Target: a density of 8.334 g/cm³, within 0.500 g/cm³, among 14 crystals of space group C2/m. Each candidate is calculated in turn using MACE-MPA-0 in MACE 0.3.16.

The mean atomic mass of each candidate is already known and is listed below.

| candidate | mean atomic mass (u) |
|---|---|
| RhIr3 | 169.89 |
| HfTi2 | 91.41 |
| KLaC2O6 | 29.80 |
| TaMo5N6 | 62.06 |
| Sr2TiSnO6 | 43.78 |
| NiRu2 | 86.94 |
| AgAu5 | 182.12 |
| Y2ScAg3O6 | 53.53 |
| Pb4TeS3 | 131.57 |
| LaLuS3 | 82.01 |
| Hf5C2N3 | 95.85 |
| Ti5Te8 | 96.93 |
| Sn6As3I2Cl | 102.19 |
| Fe4NiPtIr2 | 107.70 |

Earlier results for crystals of space group C2/m show that those with a higher mean atomic mass mostly have a higher density, which guides the choice.

A first calculation, for LaLuS3, gives 5.500 g/cm³. That is too low. The next candidate has a higher mean atomic mass: Fe4NiPtIr2 (107.70 u), which gives 13.630 g/cm³. By a linear estimate, the target corresponds to a mean atomic mass of about 90.97 u. Of the remaining candidates, HfTi2 is closest at 91.41 u. Its result is 8.064 g/cm³. Close enough to 8.334 g/cm³, so this crystal is the one looked for.